The task is to find which of 11 crystals that contain germanium has a mean nearest-neighbour distance of 2.07 Å, within 0.02 Å. The mean nearest-neighbour distance is calculated for one candidate at a time with PBEsol in VASP 6.6.1.

The table below gives the mean atomic mass for each candidate.

```
candidate    structure  mean atomic mass (u)
CdGeP2             R3m                  61.7
ZrHfGe2O6       P4/mmm                  51.1
Pt4Si3Ge          P2_1                 117.2
HfNi2PdGe2        P4mm                  91.3
LaGe2        CdI2 type                  94.7
GeO2          fluorite                  34.9
Zr3GeO8          I-42m                  39.5
Nb3Co3Si2Ge        P-6                  64.9
GeSnO4            P6_3                  42.6
Si3Ge2Sn5          R3m                  82.3
Al2GeO4         spinel                  27.2
```

The selection uses a trend from earlier results for crystals that contain germanium: where the mean atomic mass is higher, the mean nearest-neighbour distance is mostly larger. For LaGe2, the first candidate, the calculated mean nearest-neighbour distance is 2.75 Å. The result exceeds the target. The next candidate has a lower mean atomic mass: Al2GeO4 (27.2 u), which gives 1.97 Å. Fitting a straight line to the last two points, the target corresponds to a mean atomic mass near 35.9 u. GeO2, at 34.9 u, is the nearest candidate left and yields 2.07 Å. With this result the target of 2.07 Å is met. This is the crystal sought.